**Finding the strain along [100] under uniaxial stress that sets the volume per atom of VW3S8 (Imm2)**

Question: at which strain along [100] under uniaxial stress does the volume per atom of VW3S8 (Imm2) reach 17.221 Å³, within 0.009 Å³? We answer this with PBE+D3(BJ) calculations in VASP. Runs are only possible at -0.5, 0, +0.5 and +1 %.

Starting point: 0 %. This gives 17.102 Å³. The last result is too low. The relevant physics is that stretching a crystal usually gives it more volume. +0.5 % lies on the side this suggests. Its result is 17.159 Å³.

The last two runs suggest, by a straight line, a setting of about +1.04 %. The closest we can use is +1 %. It gives 17.216 Å³. This matches 17.221 Å³ within the tolerance. No further runs are needed.